Screening crystals that contain sulfur for a given maximum zone-centre phonon frequency without LO shift

To find which of 12 crystals that contain sulfur has a maximum zone-centre phonon frequency without LO shift of 238.90 cm⁻¹ within 6.00 cm⁻¹, I calculated the candidates one by one with PET-OMat-S in UPET. The table below gives the known mean atomic mass for every candidate.

| candidate | mean atomic mass (u) |
|---|---|
| La4MnS6O (P6_3mc) | 68 |
| Mg2Hg2SeS3 (P3m1) | 78 |
| Zn4TeSeS2 (P-4m2) | 67 |
| Mg4CdS5 (P3m1) | 37 |
| Sr2CdTeS6 (I4/m) | 61 |
| Na4Cd2CS2 (P4/mmm) | 44 |
| Zn6Te2SeS3 (P3m1) | 69 |
| Cd2HgTe2S (P3m1) | 119 |
| Mg2NbAlS6 (R3) | 36 |
| Pb2TeS (P-4m2) | 144 |
| Cd4Te2SeS (R3m) | 102 |
| Ti2SeS (P-6m2) | 52 |

Among crystals that contain sulfur, a higher mean atomic mass has mostly gone with a lower maximum zone-centre phonon frequency without LO shift in earlier results, and I chose candidates accordingly. The first candidate is Mg2Hg2SeS3, whose maximum zone-centre phonon frequency without LO shift comes out as 352.76 cm⁻¹. The value is above the target. Moving to a higher mean atomic mass, I calculated Cd2HgTe2S, whose mean atomic mass is 119 u, and found 243.34 cm⁻¹. This crystal is therefore the one I was looking for.